At which pressure does the lattice thermal conductivity at 300 K of GeO2 (rutile) come to 45 W/(m K)? We accept results within 1 W/(m K). The calculations use PET-OMAD-S in UPET. Only the following settings are possible for the runs: 0, 3, 6 and 9 GPa.

The first result, at 0 GPa, is 41 W/(m K). The search started at one end of the range, and the result was too low. That leaves only the settings on one side. I chose 6 GPa for the next run. The result was 48 W/(m K). We draw a straight line through the last two results. It meets the target at about 3.4 GPa. So we run at 3 GPa, the closest available setting, and get 45 W/(m K). This result is within the tolerance. The search took three runs in total.

The next table shows every run in the order it was done.

| pressure (GPa) | lattice thermal conductivity at 300 K (W/(m K)) |
|---|---|
| 0 | 41 |
| 6 | 48 |
| 3 | 45 |